### Searching crystals of space group P6/mmm for a chosen volume per atom

Using PBE in VASP 6.6.1, we will calculate the volume per atom of 11 crystals of space group P6/mmm one by one until we find one at 31.2 Å³, allowing a deviation of 2.0 Å³. The mean atomic mass of each candidate is already known, as listed in the table below.

```json
[
  {"candidate": "NdAg3Sb2", "mean atomic mass (u)": 118.6},
  {"candidate": "VGe3", "mean atomic mass (u)": 67.2},
  {"candidate": "Pd4B", "mean atomic mass (u)": 87.3},
  {"candidate": "KTe2C4", "mean atomic mass (u)": 48.9},
  {"candidate": "Ti2AlN3", "mean atomic mass (u)": 27.5},
  {"candidate": "OsC3", "mean atomic mass (u)": 56.6},
  {"candidate": "CaTa2", "mean atomic mass (u)": 134.0},
  {"candidate": "RbBr", "mean atomic mass (u)": 82.7},
  {"candidate": "CsLa5", "mean atomic mass (u)": 137.9},
  {"candidate": "KHoC", "mean atomic mass (u)": 72.0},
  {"candidate": "ZrH5", "mean atomic mass (u)": 16.0}
]
```

Here a trend helps: among crystals of space group P6/mmm, a higher mean atomic mass mostly goes with a larger volume per atom, according to earlier results. This guides which candidate to try next.

First on the list is Pd4B, which gives a volume per atom of 17.3 Å³. This is too low, so a crystal with a higher mean atomic mass is taken next: CaTa2, with 134.0 u. It gives 21.5 Å³. That falls short, so the next candidate is CsLa5, with a higher mean atomic mass of 137.9 u. Its result is 45.8 Å³. So far the search has not found a match. From the results and the rule that guided the search, the crystal we want should have a mean atomic mass between 134.0 u and 137.9 u, yet none of the remaining candidates falls in that range. The closest result came from CaTa2, with 21.5 Å³.